**Mean nearest-neighbour distance of AlF3 (ReO3 type) as a function of biaxial strain in the (111) plane**

For AlF3 (ReO3 type), the biaxial strain in the (111) plane is varied until the mean nearest-neighbour distance is within 0.0007 Å of 1.7995 Å. The runs use PBEsol in VASP 6.6.1. No runs can be made at settings other than -0.75, 0, +0.75 and +1.5 %.

A first run at 0 % yields 1.8040 Å.

The value so far is too high. Since stretching a crystal usually moves its atoms apart, the next setting is -0.75 %, which gives 1.7992 Å.

This meets the target within the tolerance. The search ends after two runs.

Interpolated between the runs, the setting for exactly 1.7995 Å is about -0.703 %.